The question is which strain along [001] under uniaxial stress gives CaSe (rock salt) a density of 3.830 g/cm³, allowing a deviation of 0.005 g/cm³. I answer it with VASP 6.6.1, at the PBEsol level. For this question I am restricted to runs at 0, +1, +2 and +3 %.

At 0 % the result is 3.898 g/cm³. With the value too high at this point, I use the fact that stretching a crystal usually lowers its density. Accordingly I run +1 % next, which gives 3.870 g/cm³.

On a straight line through the last two runs the target lies at about +2.4 %, so I go to +2 %, the nearest setting on offer. It gives 3.842 g/cm³. The last step went the right way but not far enough, so I go on to +3 %. It gives 3.815 g/cm³. I end the search without a match. Between +2 % and +3 %, two neighbouring settings, the result passes 3.830 g/cm³, yet both fall outside the tolerance. Of the two, +2 % comes closest with 3.842 g/cm³. Interpolating linearly, I place the target at about +2.4 %.